**Target electron affinity in films that contain aluminium: candidate search**

Among 11 films that contain aluminium, one with an electron affinity of 2.6 eV ± 0.1 eV is sought. Each candidate is calculated in turn, using LDA in VASP. The band gap of each candidate is known from earlier calculations:

| candidate | crystal structure | film | band gap (eV) |
|---|---|---|---|
| AlGaPN(11-20) | P3m1 | 6.9 Å | 1.6 |
| GaAl3As4(11-20) | R3m | 6.0 Å | 0.2 |
| Al3GaAsP3(11-20) | R3m | 9.7 Å | 0.8 |
| Al5AsP4(11-20) | R3m | 5.8 Å | 0.3 |
| AlGa4As5(010) | Cm | 4.0 Å | 1.5 |
| Ga3AlN4(010) | Cm | 4.7 Å | 1.5 |
| Al2GaInO6(10-10) | P-3m1 | 10.9 Å | 1.7 |
| Al2In3AsP4(11-20) | R3m | 4.0 Å | 1.8 |
| AlIn2Sb2As(010) | Imm2 | 19.8 Å | 0.4 |
| NbAlO4(010) | Cmmm | 12.9 Å | 1.5 |
| Al3GaO6(0001) | – | 9 Å, Ga at the surface | 3.9 |

The choice relies on earlier results for films that contain aluminium: where the band gap is larger, the electron affinity is mostly smaller. Candidate 1, NbAlO4(010): electron affinity 5.8 eV. Too high. Next is Al3GaO6(0001), with the larger band gap of 3.9 eV, giving 2.6 eV. This is the crystal that was sought. The search ends.